# Tuning the uniaxial stress of Co6NiPt (P-6m2) by strain along [0001] under uniaxial stress

The aim here is to find the strain along [0001] under uniaxial stress at which the uniaxial stress of Co6NiPt (P-6m2) reaches −2.592 GPa, within 0.500 GPa. The calculations use SevenNet-l3i5 in SevenNet. Only the settings -1.6, -0.8, +0.8 and +1.6 % were available for the calculations.

Our first run is at +0.8 %, and it comes out at 2.702 GPa.

The value so far is too high. Since more stretching needs more tensile stress, the next setting should lie on the side that corrects this, so we try −1.6 %, which gives −5.607 GPa.

From the last two runs, a linear estimate gives about −0.73 %. We take the nearest available setting, −0.8 %, and obtain −2.779 GPa.

The result is within the tolerance, so the search is complete after three runs in total.